For SnO2 (rutile), the biaxial strain in the (110) plane is changed until the in-plane stress is 9.95 GPa, within 1.00 GPa. All runs are done with r2SCAN in the unnamed code. Only the values -2, -1, +1 and +2 % can be sampled in the calculations.

The search begins at -2 %, which gives -12.20 GPa. The value is too low at this point. We moved to +1 %, since more stretching needs more tensile stress. The new value is 5.21 GPa. The last two runs, joined by a straight line, point to about +1.8 %. At +2 %, the nearest available setting, the result is 9.89 GPa. The result is within the tolerance, so the search stops. In total we made three runs.